I search for the biaxial strain in the (0001) plane that brings the minimum direct gap of ZnSe (wurtzite) to 1.246 eV ± 0.020 eV, calculating with PBEsol in GPAW. Available settings: -1, 0, +1 and +2 %. Calculations at other settings are not possible.

Starting at 0 %, I get 1.299 eV. Too high so far. I probe +1 % to see which way the value moves, and obtain 1.282 eV. The last step went the right way but not far enough, so I go on to +2 %. It gives 1.186 eV. The search ends without a match. Results for +1 % and +2 %, adjacent settings, fall on either side of 1.246 eV, and both are outside the tolerance. +1 % comes closest at 1.282 eV. Interpolating linearly between them, I estimate the target setting at about +1.4 %.